Finding the number of layers that sets the electron affinity of MoSe2 (P6_3/mmc)

The target is an electron affinity of 3.68 eV for MoSe2 (P6_3/mmc), with a tolerance of 0.02 eV. The number of layers is varied, and each setting is calculated with HSEsol in VASP. The structures used here were relaxed with PBE+D3(BJ) before these calculations were made. Only the values 1, 2, 3 and 4 layers can be sampled in the calculations.

We start at 2 layers. The result is 3.93 eV. The value is too high. With one run, the direction is not yet known. A second run at 1 layer gives 3.67 eV. The result is within the tolerance, so the search stops. In total we made two runs.